Al7Co2Cu3Ru2 (P4mm) and its change in volume per atom: a scan of pressure

Runs with PBE in VASP are used to determine the pressure at which Al7Co2Cu3Ru2 (P4mm) has a change in volume per atom of -3.50 %, within 0.20 %. Results can only be obtained for 3, 6, 9 and 12 GPa.

At 12 GPa, the first calculation gives -6.60 %. A value below the target from the first run, taken at an end of the range, leaves only one direction open. Next in that direction is 9 GPa, with a result of -5.16 %.

On a linear estimate from the two latest runs, the target lies near 5.5 GPa. The nearest setting is 6 GPa, giving -3.60 %. As this is within the tolerance around the target, the search ends.